**Tuning the formation energy of NaSc2AgTe4 (P4/mmm) by share of Te replaced by Se**

This entry determines the share of Te replaced by Se at which the formation energy of NaSc2AgTe4 (P4/mmm) reaches -1.11 eV/atom, within 0.02 eV/atom, using PET-MAD-S 1.6 calculations in UPET. Calculations are available only at the following settings: 0, 25, 50, 75 and 100 %.

At 0 %, the starting point, the result is -1.02 eV/atom.
Too high a value at the very first setting, which lies at one end of the range, leaves settings on one side only. Of these, 25 % is tried next and gives -1.10 eV/atom.
That result meets the target of -1.11 eV/atom within the tolerance, so no further runs are needed.